Choosing the biaxial strain in the (001) plane that gives CdCu2GeSe4 (I-42m) a target volume per atom

Let us find the biaxial strain in the (001) plane at which CdCu2GeSe4 (I-42m) reaches a volume per atom of 22.83 Å³, to within 0.03 Å³. We try settings one at a time, calculating each with GPAW at the r2SCAN level. The available settings are limited to -2, -1, 0, +1 and +2 %.

Our first try is at 0 %, and it comes out at 23.15 Å³.

The value so far is too high. Since stretching a crystal usually gives it more volume, the next setting should be -1 %. It gives 22.99 Å³.

A linear estimate from the last two runs puts the target at roughly -2.0 %. The nearest setting we can use is -2 %, which gives 22.83 Å³.

That is close enough to the target of 22.83 Å³, and we can stop.